# A target bulk modulus among crystals that contain arsenic

A bulk modulus of 73.0 GPa, within 4.0 GPa, is sought among 12 crystals that contain arsenic. Candidates are calculated one after another with PBEsol in VASP 6.6.1. The volume per atom of every candidate is known from earlier calculations. It is listed in the following table.

```
candidate              volume per atom (Å³)
ScNiAs (half-Heusler)                 15.93
BaSrCdAs2 (P3m1)                      29.86
Ga3AsP2O12 (C2)                       13.26
AgAsS (Pnma)                          22.70
Al5SbAs2P2 (Imm2)                     23.05
Sr2NiCuAs2 (P-6m2)                    21.41
TiCoAs (half-Heusler)                 14.15
LiIn3As2Se2 (P-4m2)                   26.98
Al4AsP3 (Pm-3m)                       16.49
AlTlAsP (Pmn2_1)                      24.70
Al8BiAs7 (Pmm2)                       23.90
BaAsH (R3m)                           24.98
```

For crystals that contain arsenic, earlier results link a larger volume per atom with a lower bulk modulus in most cases. The choice of the next candidate followed this rule. The search begins with BaSrCdAs2, which gives 41.9 GPa. The result is too low. The next crystal, LiIn3As2Se2, has a smaller volume per atom of 26.98 Å³. It yields 42.0 GPa. This is too low. A crystal with a smaller volume per atom is next. This is Al5SbAs2P2, with a volume per atom of 23.05 Å³. It gives 73.0 GPa. This is the crystal that was looked for. No further crystals were checked.